We screen 10 crystals of three elements for a longitudinal speed of sound of 5.530 km/s, allowing 0.100 km/s, with sequential PBEsol calculations in VASP.

Earlier calculations provide the volume per atom of each candidate, listed in the following table.

```
candidate  structure  volume per atom (Å³)
MgZn5Se6        P3m1                 23.00
Sc3AlN         Pm-3m                 16.75
Mg2TeSe        I-42d                 29.55
Mg8Ge3Sn       Pm-3m                 22.43
LiAl2Ir      Heusler                 13.46
HgZnTe2        P-4m2                 31.10
RuAsN         Pmn2_1                 12.30
Hf2TiC3         Immm                 11.50
Al3BiO6           C2                 13.82
Hf2AlRu3       P-3m1                 15.36
```

The choice of candidates follows a trend seen in earlier results for crystals of three elements. In these, a larger volume per atom usually comes with a lower longitudinal speed of sound.

The first candidate is Mg2TeSe, whose longitudinal speed of sound comes out at 4.074 km/s.

The result lies below the target, which points to Mg8Ge3Sn with its smaller volume per atom of 22.43 Å³. It yields 5.563 km/s.

This crystal fulfils the criterion, which concludes the search.